Which of 12 crystals of space group R3m has a transverse speed of sound of 3.197 km/s, within 0.050 km/s, is examined here with MACE-MPA-0 in MACE 0.3.16, the transverse speed of sound being calculated for one candidate at a time. The mean atomic mass is already known for each candidate and is listed in the following table.

```
candidate	mean atomic mass (u)
HfTiNb2Si4	65.56
Zr2CoAuSn2	112.63
Mg2Pb3SeS4	87.74
GaIn4As2P3	77.18
BaTiNi2Sb2	91.02
Si7Ge7SnC	52.23
Zn4Te2SeS	78.47
Ta2Nb2SiC3	76.48
MgSc2O4	25.46
Cd7Se2S5	78.94
Mg5Te4S	66.40
Si5Ge9	56.72
```

In earlier results for crystals of space group R3m, crystals with a higher mean atomic mass were mostly found to have a lower transverse speed of sound, and this was taken into account in choosing the next candidate.

The search is begun with BaTiNi2Sb2, giving 2.347 km/s.

The result lies below the target. Accordingly, HfTiNb2Si4, whose mean atomic mass of 65.56 u is lower, is calculated next and gives 3.171 km/s.

The target of 3.197 km/s is reached within the tolerance, and the search was completed after two runs with this crystal.